## Selection by band gap among crystals that contain aluminium

The aim is to find which of 11 crystals that contain aluminium has a band gap of 1.0 eV, within 0.1 eV. The band gap is calculated for one candidate at a time with vdW-DF2 in SIESTA 5.4.2. The crystal structures were relaxed beforehand with r2SCAN, a different method from the one used for these values.

The candidates and their known mean atomic mass are listed below.

| candidate | mean atomic mass (u) |
|---|---|
| Nb3Al8 (C2/m) | 45.0 |
| Hf2NbAlN4 (I-4m2) | 66.6 |
| Al4CuRu (R-3m) | 45.4 |
| NbAlRhRu (P4mm) | 81.0 |
| Sc2Al4FeGe2 (I4/mmm) | 44.3 |
| ScAlIn2N4 (Cm) | 44.7 |
| LaAlO3 (R-3c) | 42.8 |
| Al3BAs2P2 (Pm) | 37.9 |
| ScAl3N4 (Cm) | 22.7 |
| AlB3P2N2 (Cm) | 18.7 |
| Al3GaAs2P2 (Pm) | 45.3 |

In selecting candidates, use was made of the observation that crystals that contain aluminium with a higher mean atomic mass mostly have a smaller band gap, according to earlier results.

The first candidate is NbAlRhRu, with a calculated band gap of 0.0 eV. The result lies below the target, so Hf2NbAlN4, whose mean atomic mass is lower at 66.6 u, is calculated next. It yields 0.0 eV. Since the result is too low, Al4CuRu is chosen next for its lower mean atomic mass of 45.4 u. Its calculated value is 0.0 eV. To raise the result, a candidate with a lower mean atomic mass is selected: Al3BAs2P2 (37.9 u), giving 1.0 eV. Its value lies within the tolerance, and it is thus the crystal sought.